Among 9 crystals that contain sodium, we search for one whose band gap is 1.601 eV within 0.100 eV. The candidates are calculated one by one with PBEsol, using Quantum ESPRESSO. Before these calculations, the structures were relaxed with a different method, PBE. The table below lists the mean atomic mass of each candidate, which is already known.

```
candidate    structure  mean atomic mass (u)
Na3CuCl4         P-43m                    34
Na2LiC3N3O3         Cm                    15
Na3CuBr4         P-43m                    57
Na3CuI4          P-43m                    80
NaNbSe2       P6_3/mmc                    68
KNaAu4          P6_3mc                   142
NaLi3C2O6         C2/m                    14
K2NaNb3O9         P3m1                    35
KNa2SbI6          P4/m                    97
```

In crystals that contain sodium, as earlier results show, the band gap mostly decreases as the mean atomic mass becomes higher. This served as our guide in the search. Our first candidate, K2NaNb3O9, gives a band gap of 2.382 eV. Since the value is too high, the next choice is Na3CuBr4, with a higher mean atomic mass of 57 u. Its result is 1.657 eV. This is within the tolerance of the target value, so this crystal is the one we wanted and no further candidates need to be checked.